### A search over the biaxial strain in the (0001) plane for a desired in-plane stress in Hf2NbO6 (P-3m1)

This section seeks the biaxial strain in the (0001) plane for which Hf2NbO6 (P-3m1) attains an in-plane stress of 3.39 GPa, allowing a deviation of 0.90 GPa. The in-plane stress is calculated with PBEsol using VASP. Runs were possible at -3, -1.5, +1.5 and +3 % only, and the discussion below is confined to these settings.

The first calculation, at +3 %, gives 7.82 GPa. At -1.5 %, the calculation gives -4.67 GPa. This setting was selected because the preceding value was too high and because more stretching needs more tensile stress. A linear estimate based on the last two runs places the target near +1.4 %. The closest setting that can be used is +1.5 %, and there the result is 3.98 GPa. This lies within the tolerance, and the search therefore ends after three runs.